To find a crystal among 11 silver-doped crystals with a change in volume per atom of -0.630 % to within 0.100 %, sequential MACE-MPA-0 calculations were carried out in MACE. The distance to the site's neighbours of each candidate, known from earlier calculations, is listed below.

| candidate | crystal structure | defect | mean distance to neighbours (Å) |
|---|---|---|---|
| ZnGeN2 | Pna2_1 | Ag-doped, cell of 32 atoms | 2.241 |
| Mg4ZnO5 | C2/m | Ag-doped, cell of 30 atoms | 2.317 |
| ZrO2 | P4_2/nmc | Ag-doped, cell of 24 atoms | 2.083 |
| Sr2HfRuO6 | C2/m | Ag-doped, cell of 40 atoms | 2.924 |
| K4ZnP2 | R-3m | Ag-doped, +3% biaxial strain in the (0001) plane, cell of 28 atoms | 2.390 |
| Mg3ZnS4 | Pm-3m | Ag-doped, cell of 32 atoms | 2.731 |
| Ni2PtIrSi4 | Pm | Ag-doped, cell of 32 atoms | 2.698 |
| Ni3Si | Cu3Au type | Ag-doped, cell of 32 atoms | 2.572 |
| FeNi6Pt | Fm-3m | Ag-doped, cell of 32 atoms | 2.576 |
| Cd3HgS4 | Amm2 | Ag-doped, cell of 32 atoms | 2.559 |
| PtIr3 | Cmmm | Ag-doped, cell of 32 atoms | 2.752 |

Candidates were chosen according to earlier findings for silver-doped crystals, in which a larger distance to the site's neighbours mostly accompanied a smaller change in volume per atom. First, 1.823 % was obtained for Ag-doped Mg3ZnS4. As the result was too high, Ag-doped Sr2HfRuO6 followed, with a larger distance to the site's neighbours of 2.924 Å. It gave -0.673 %. This value fell within the tolerance, so the crystal was accepted and the search was concluded.